The pressure at which the maximum atomic spin moment of Sr2RhO4 (I4/mmm) reaches 0.514 μB, within 0.030 μB, was determined by calculations with PBE in SIESTA. Structural relaxation had been carried out beforehand with PBEsol. Only 0, 5, 10 and 15 GPa are available as settings for these runs.

A value of 0.456 μB was obtained from the first run, at 5 GPa. Too low a value was obtained, and one run does not show which way to go. A second run at 0 GPa gave 0.526 μB. This agrees with the target of 0.514 μB within the tolerance. In total, two runs were made. By interpolation between the runs, exactly 0.514 μB would be reached at about 0.86 GPa.